Data on BeSnS2 (Cm): band gap versus number of layers

The aim here is to find the number of layers at which the band gap of BeSnS2 (Cm) reaches 2.060 eV within 0.020 eV, using HSE06@PBE calculations in GPAW 26.7.0. Before these calculations, all structures were relaxed with PBE+D3(BJ). Runs are available at 1, 2, 3 and 4 layers and at no other settings, which means the setting in question can only be one of these.

The search begins at 2 layers, where the result is 2.171 eV. Being too high, this value calls for a second run to settle the direction, made at 1 layer and giving 2.245 eV. That step led in the wrong direction, and a run on the opposite side, at 4 layers, yields 1.941 eV. Because the target lies between the values found at 2 layers and 4 layers, the next setting is 3 layers, where the result is 2.072 eV. The result is within the tolerance of the target, which concludes the search.

Taken together, the runs described above are summarized below in the order of their execution.

| layers | band gap (eV) |
|---|---|
| 2 | 2.171 |
| 1 | 2.245 |
| 4 | 1.941 |
| 3 | 2.072 |